# A target band gap among crystals of two elements

We look for a crystal with a band gap of 2.58 eV, give or take 0.10 eV, among 11 crystals of two elements. Each candidate is calculated in turn with GLLB-SC in GPAW 26.7.0. Before these calculations, the structures were relaxed with a different method, HSE06+D3. The mean atomic mass is known beforehand for all candidates and is given in the following table.

<table>
<tr><th>candidate</th><th>mean atomic mass (u)</th></tr>
<tr><td>MoS2 (P6_3/mmc)</td><td>53</td></tr>
<tr><td>SiS2 (CdI2 type)</td><td>31</td></tr>
<tr><td>CS2 (P4_2/mnm)</td><td>25</td></tr>
<tr><td>ZrS3 (P2_1/m)</td><td>47</td></tr>
<tr><td>PtS2 (CdI2 type)</td><td>86</td></tr>
<tr><td>GaSe (P-6m2)</td><td>74</td></tr>
<tr><td>SnO (Cmce)</td><td>67</td></tr>
<tr><td>SnS2 (CdI2 type)</td><td>61</td></tr>
<tr><td>ZrS2 (CdI2 type)</td><td>52</td></tr>
<tr><td>SiS2 (P2_1/c)</td><td>31</td></tr>
<tr><td>InSe (R3m)</td><td>97</td></tr>
</table>

In crystals of two elements, as earlier results show, the band gap mostly decreases as the mean atomic mass becomes higher. This served as our guide in the search.

For SnS2, the first candidate, the calculated band gap is 2.88 eV. The result is above the target. We therefore pick SnO, whose mean atomic mass is higher at 67 u, and obtain 2.64 eV. This is the crystal we were looking for, so the search ends here.